# Target Debye temperature: a search through crystals of space group Fd-3m

Goal: among 13 crystals of space group Fd-3m, a crystal with a Debye temperature of 379.4 K (within 20.0 K). Each candidate was run singly with PBEsol in VASP 6.6.1. Earlier calculations had given the mean nearest-neighbour distance for every candidate. These values are listed below.

\begin{tabular}{lr}
\hline
candidate & mean nearest-neighbour distance (Å) \\
\hline
Sc2Ti2O7 & 1.980 \\
Zr3N4 & 2.124 \\
Ge3N4 & 1.924 \\
LiGa & 2.664 \\
VW & 2.652 \\
Sn3N4 & 2.123 \\
Si3N4 & 1.807 \\
V2Cd2O7 & 1.938 \\
Al2Si2O7 & 1.805 \\
RbAlO2 & 2.140 \\
TiS2 & 2.405 \\
Fe3N4 & 1.808 \\
Ta2Zn2O7 & 2.022 \\
\hline
\end{tabular}

The next candidate was chosen using earlier results for crystals of space group Fd-3m, in which a larger mean nearest-neighbour distance mostly came with a lower Debye temperature. A first calculation on Al2Si2O7 gave a Debye temperature of 814.1 K. Above target, so the search went to RbAlO2, whose mean nearest-neighbour distance of 2.140 Å is larger. Result: 440.9 K. To bring the value down toward the target, a larger mean nearest-neighbour distance was tried: TiS2, at 2.405 Å, which gave 382.5 K. That matched the target of 379.4 K within the tolerance, and the search among crystals stopped here.